# Which pressure gives Sc2GaPt8Sb (R3m) the lattice parameter a we want

I search for the pressure that gives Sc2GaPt8Sb (R3m) a lattice parameter a of 5.2626 Å, within 0.0050 Å. The runs use PET-OMAD-S in UPET. I can run the calculations at 0, 3, 6 and 12 GPa and at no other settings.

Starting at 3 GPa, I get a value of 5.2355 Å. The value so far is too low. Since pressure usually shortens the lattice parameters, I move to 0 GPa, which gives 5.2646 Å. This meets the target 5.2626 Å within the tolerance, so no further runs are needed. Interpolating between the results, I estimate exactly 5.2626 Å at about 0.21 GPa.